The task is to find, among 11 crystals of four elements, one with a formation energy of -2.1600 eV/atom within 0.0700 eV/atom. The formation energy is calculated with r2SCAN in the unnamed plane-wave code, candidate by candidate.

Known volume per atom of the candidates, from earlier calculations:

| candidate | volume per atom (Å³) |
|---|---|
| Ga4SbAsP2 (Pm) | 22.92 |
| TiZn2GeO6 (R3) | 9.85 |
| Sc4AlInN6 (C2) | 11.10 |
| GaCd2CuS4 (I-42m) | 21.80 |
| Sr2CaRu3O9 (P4/mmm) | 12.07 |
| Rb2SiI5Br (I4mm) | 39.89 |
| Al6Sb3As2P (P31m) | 25.61 |
| CrWSbO (P4/nmm) | 19.39 |
| ScGa2InO6 (Imm2) | 11.27 |
| CuAu2Pd3Sn2 (Pmm2) | 16.63 |
| Ca2PH3O6 (P-62m) | 10.41 |

The choice is guided by earlier results for crystals of four elements: there, a larger volume per atom mostly means a higher formation energy. Sr2CaRu3O9 comes first and gives -1.9975 eV/atom. Above target. The next candidate, Ca2PH3O6, has a smaller volume per atom of 10.41 Å³ and gives -2.1096 eV/atom. This crystal fits the target within tolerance, so the search stops here.